### Exercise: adjusting the biaxial strain in the (100) plane to set the volume per atom of HfSeS (P2/m)

For HfSeS (P2/m), which biaxial strain in the (100) plane gives a volume per atom of 20.912 Å³, to within 0.100 Å³? Calculations with LDA, run in GPAW, will tell us. Calculations are possible at -3, -1.5, 0, +1.5 and +3 %, but not at any setting in between.

The first calculation is made at +1.5 % and gives 22.511 Å³. The value so far is too high. Since stretching a crystal usually gives it more volume, the next setting should be 0 %, which gives 21.980 Å³.

A straight line through the last two runs reaches the target at about -3.0 %. The nearest available setting is -3 %, which gives 20.913 Å³. This is within the tolerance, so the search stops here.